The question here is which of 10 crystals of space group C2/c has a band gap on the k-point mesh of 1.13 eV, to within 0.08 eV. We calculate the band gap on the k-point mesh for one candidate at a time with PBE+U in VASP. Zero stands for any gap under 0.1 eV. The formation energy of each candidate is already known from earlier calculations and is listed below.

| candidate | formation energy (eV/atom) |
|---|---|
| Gd2Al2Re3B4 | -0.07 |
| VCu2AgO4 | -1.34 |
| FeCuMo2O8 | -1.77 |
| NaVO3 | -2.38 |
| Ca3MnInO6 | -2.68 |
| NaMn2SnF9 | -2.78 |
| MgVF5 | -3.47 |
| Rb3Cr2O2F7 | -2.71 |
| Cs4Cr2O5 | -1.76 |
| MnFe2Ag6O6 | -0.81 |

Earlier results for crystals of space group C2/c show that those with a higher formation energy mostly have a smaller band gap on the k-point mesh, which guides the choice.

We start with Cs4Cr2O5, which gives 1.61 eV. The result is too high. Choosing a higher formation energy, we take VCu2AgO4, whose formation energy is -1.34 eV/atom, and get 1.06 eV. This is the crystal we were looking for, so the search ends here.